A target formation energy among crystals of space group C2/m

Here we have 12 crystals of space group C2/m, and we want the one whose formation energy is -0.853 eV/atom, give or take 0.100 eV/atom. The formation energy of each candidate gets calculated with SevenNet-0 in SevenNet, one after the other.

From earlier calculations we already know the mean nearest-neighbour distance of each candidate:

```
candidate     mean nearest-neighbour distance (Å)
ZrSi2GeO8                                   1.835
GdGa3O6                                     1.921
In3Ag5O4                                    2.315
Hf5C5O2                                     1.915
ZrO2                                        2.031
ZrTaSi4                                     2.544
Ta2Nb4C3                                    2.194
CoW7                                        2.662
ScInN2                                      2.290
ZrHfCo4Si4                                  2.366
Cd2Pb3Te2Se3                                2.919
La2AlGaO6                                   2.029
```

We can lean on earlier results here. For crystals of space group C2/m, a larger mean nearest-neighbour distance mostly comes with a higher formation energy. The search opens with CoW7, with a formation energy of 0.019 eV/atom. The result exceeds the target, and the search turns to a smaller mean nearest-neighbour distance. The choice is ZrHfCo4Si4, at 2.366 Å, which yields -0.812 eV/atom. So the search is over, since this crystal is the one being looked for.